Screening crystals of space group P2_1/m by shear modulus

Among 11 crystals of space group P2_1/m, we look for a shear modulus of 17.7 GPa with a tolerance of 1.0 GPa. The shear modulus of each candidate is calculated with rVV10 in the unnamed code, one at a time. Earlier calculations give the formation energy of each candidate, as listed below.

| candidate | formation energy (eV/atom) |
|---|---|
| WMoTeS3 | -0.70 |
| ThS3 | -1.69 |
| Ge2SeS | -0.34 |
| Sn3Se3S | -0.42 |
| WSnTeS3 | -0.32 |
| MoO3 | -2.09 |
| ReWTeS3 | -0.44 |
| ThSe3 | -1.34 |
| WMoO6 | -2.17 |
| HfIn2Se3 | -0.81 |
| PbH9C3I | -0.13 |

Among crystals of space group P2_1/m, a higher formation energy mostly goes with a lower shear modulus, as earlier results show. We use this to choose among the candidates. The first calculation is for ThSe3 and gives 15.4 GPa. To raise the result, we choose a lower formation energy. The candidate ThS3 (-1.69 eV/atom) gives 17.5 GPa. No further crystals need to be checked, because this result is within the tolerance. This crystal is the one that was looked for.